The runs below seek the biaxial strain in the (110) plane at which RbF (rock salt) has a density of 3.80 g/cm³, within 0.01 g/cm³. All of them were carried out with PBE in GPAW. Calculations in this data set can be run only at -3, -2, -1 and 0 %, and no intermediate settings are available.

At -2 %, the starting point, the calculation yields 3.75 g/cm³. The result up to here was too low. Given that stretching a crystal usually lowers its density, the appropriate next setting was -3 %, and it gave 3.80 g/cm³. This is within the tolerance of the target, so the search ended here after two runs.